Biaxial strain in the (001) plane as a handle on the mean nearest-neighbour distance of CoNiSiGe (P2_1)

The task is to find the biaxial strain in the (001) plane that brings the mean nearest-neighbour distance of CoNiSiGe (P2_1) to 2.3120 Å, within 0.0020 Å, using PET-MAD-S 1.6 in UPET 0.3.1. The runs available to us cover -2, -1, 0, +1 and +2 %, and nothing in between.

We start at 0 % and get 2.3212 Å.
With the value too high, and given that stretching a crystal usually moves its atoms apart, the next setting to try is −1 %. It gives 2.3118 Å.
So we are within the tolerance of the target and can stop here.
To get exactly 2.3120 Å, interpolation between the runs suggests about −0.98 %.